Which strain along [0001] under uniaxial stress gives Zn3Cd2Se2S3 (R3m) a mean nearest-neighbour distance of 2.396 Å, within 0.002 Å? This is found by calculation, with Stillinger-Weber in LAMMPS 22 Jul 2025. Runs are possible only at -3, -1.5, 0, +1.5 and +3 %.

The first run, at +1.5 %, gives 2.412 Å. The value so far is too high. Since stretching a crystal usually moves its atoms apart, the next setting is -1.5 %, on the side this points to. It gives 2.395 Å. That is within the tolerance, so the search ends here.